Search over pressure for La2AlRuO6 (P4/mmm), target lattice parameter c 3.7395 Å within 0.0030 Å, using LDA in Quantum ESPRESSO. Only 0, 4, 8, 12 and 16 GPa are available as settings.

Beginning at 4 GPa: 3.7581 Å.

Value too high. Because pressure usually shortens the lattice parameters, the search moves to 8 GPa. Result: 3.7410 Å.

The target of 3.7395 Å is met within tolerance, so the search stops here.